One candidate at a time, calculations with PBEsol in the unnamed code determine the bulk modulus until one of 10 crystals that contain fluorine gives 162 GPa within 5 GPa.

Each candidate already has a calculated shortest interatomic distance from earlier work, listed here:

| candidate | shortest distance (Å) |
|---|---|
| YOF (P4/nmm) | 2.224 |
| TaO2F (P4_2/mmc) | 1.927 |
| CsPbF3 (cubic perovskite) | 2.407 |
| LaOF (P4/nmm) | 2.375 |
| RbMnF3 (cubic perovskite) | 2.111 |
| KNiF3 (cubic perovskite) | 2.001 |
| ZnF2 (rutile) | 2.027 |
| SrF2 (fluorite) | 2.493 |
| ScOF (P4/nmm) | 2.077 |
| CsSrF3 (cubic perovskite) | 2.369 |

Among crystals that contain fluorine, a larger shortest interatomic distance mostly goes with a lower bulk modulus, according to earlier results. The search uses this to choose candidates. The search starts with TaO2F, whose bulk modulus comes out at 193 GPa. The value is too high, so ScOF, with a larger shortest interatomic distance of 2.077 Å, comes next and gives 159 GPa. This matches the target of 162 GPa, and the search ends after two runs.